The task is to find which of 8 crystals of space group P-4m2 that contain nitrogen comes to a minimum direct gap of 1.4 eV, allowing 0.1 eV. The candidates are calculated with HSEsol in VASP 6.6.1, one at a time. Before these calculations, the crystal structures were relaxed with PBEsol, which is another method. The following table gives the mean atomic mass of all candidates, which is known beforehand.

```
candidate  mean atomic mass (u)
InBN2                     38.41
AlBN2                     16.45
ScAlN2                    24.99
GaInN2                    53.14
ScGaN2                    35.67
RbTiCuN2                  44.98
GaIn3N4                   58.78
ScInN2                    46.95
```

Earlier results for crystals of space group P-4m2 that contain nitrogen show that those with a higher mean atomic mass mostly have a lower value of the minimum direct gap. This was used to guide the choice of candidates.

InBN2 is calculated first, with a result of 2.0 eV.

The value is too high. The next choice is therefore RbTiCuN2, which has a higher mean atomic mass of 44.98 u, and its result is 2.3 eV.

Against the rule of thumb, RbTiCuN2 gives a value further from the target. So the mean atomic mass is only a rough guide, and more candidates are tried. Since the result is above the target, a crystal with a higher mean atomic mass is chosen next. This is GaInN2, whose mean atomic mass is 53.14 u, and it gives 1.4 eV.

With this value inside the tolerance, this crystal is the one that was looked for.